Finding the pressure at which MgZnAl4O8 (F-43m) reaches a target mean nearest-neighbour distance

Target: a mean nearest-neighbour distance of 1.8987 Å for MgZnAl4O8 (F-43m), with a tolerance of 0.0050 Å. We vary the pressure and calculate each case with CHGNet 0.3.0 in the chgnet package. Only 0, 5, 10 and 20 GPa are possible settings for a run here.

The first calculation is at 0 GPa, and it gives 1.9389 Å. We are too high at the moment. We know that pressure usually brings the atoms closer together. That points to 5 GPa, which gives 1.9235 Å. From the last two runs, a straight line gives about 13.1 GPa. Closest available is 10 GPa, which gives 1.9098 Å. Good direction, not there yet. Going further to 20 GPa gives 1.8855 Å. So the search ends without a match. 10 GPa and 20 GPa are adjacent settings that bracket 1.8987 Å, but neither is close enough. Of the two, 10 GPa is closer, giving 1.9098 Å. A linear estimate puts the crossing at about 14.6 GPa.

Laid out in one table, in the order they were done, the runs look like this:

| pressure (GPa) | mean nearest-neighbour distance (Å) |
|---|---|
| 0 | 1.9389 |
| 5 | 1.9235 |
| 10 | 1.9098 |
| 20 | 1.8855 |